For SiC (I-4m2), the in-plane stress depends on the biaxial strain in the (001) plane. Runs with PBEsol in the unnamed plane-wave code are used to find where it equals -3.11 GPa, within 0.50 GPa. Runs are possible at -2, -1, +1 and +2 % and at no other setting.

The first run, at +1 %, gives 2.47 GPa. The current value is too high. Since more stretching needs more tensile stress, the setting should move accordingly. The next run uses -1 %. Its value is -3.01 GPa. This meets the target of -3.11 GPa within the tolerance. The search stops after two runs.